Screening crystals that contain gallium by effective hole mass

Of 10 crystals that contain gallium, we looked for one with an effective hole mass of 0.71 mₑ to within 0.10 mₑ, calculating the effective hole mass with PBE in SIESTA for one candidate at a time.

Each candidate's band gap, taken from earlier calculations, is given in the table.

<table>
<tr><th>candidate</th><th>band gap (eV)</th></tr>
<tr><td>Al2Ga2SiO8 (Cm)</td><td>3.0</td></tr>
<tr><td>Al3Ga3As5P (P3m1)</td><td>1.0</td></tr>
<tr><td>MgZnGaCuS4 (I-4)</td><td>1.4</td></tr>
<tr><td>ScAl2Ga2N5 (P-1)</td><td>2.1</td></tr>
<tr><td>HfGaN2F (P-6m2)</td><td>1.5</td></tr>
<tr><td>ScGa2In3N6 (Cm)</td><td>0.7</td></tr>
<tr><td>Al2Ga2SiO8 (C2/m)</td><td>3.1</td></tr>
<tr><td>Al2GaIn4P7 (R3m)</td><td>0.8</td></tr>
<tr><td>GaPO4 (C222_1)</td><td>4.1</td></tr>
<tr><td>Ga3InP4 (Pm)</td><td>0.9</td></tr>
</table>

For crystals that contain gallium, a larger band gap had mostly come with a larger effective hole mass in earlier results, so the search followed that trend.

The effective hole mass of Al3Ga3As5P, the first candidate, was 0.16 mₑ. The value fell short of the target, so we moved to a larger band gap and took MgZnGaCuS4 (1.4 eV), which gave 0.64 mₑ. This crystal was the one sought, which ended the search.